## Determination of the thickness of a film with (001) faces that gives PbF2 (P2_12_12_1) a specified mean nearest-neighbour distance

For PbF2 (P2_12_12_1), the thickness of a film with (001) faces is sought at which the mean nearest-neighbour distance equals 2.18 Å within a tolerance of 0.01 Å. The mean nearest-neighbour distance is calculated with PBEsol using GPAW 26.7.0. Calculations are available only at 4, 8, 12.1 and 16.1 Å.

The first run, at 16.1 Å, gives 2.29 Å. A value that is too high at the very edge of the range leaves only one direction open. Accordingly, 12.1 Å is tried next, with a result of 2.27 Å.

The direction of the last step was correct, but its size was not sufficient. A run further on, at 8 Å, yields 2.24 Å. The result approached the target without reaching it, so the search continues in the same direction. At 4 Å the value is 2.18 Å. With this result inside the tolerance, the search is complete after four runs.

The following table gives all runs in the order in which they were made.

```
thickness (Å)  mean nearest-neighbour distance (Å)
16.1                                          2.29
12.1                                          2.27
8                                             2.24
4                                             2.18
```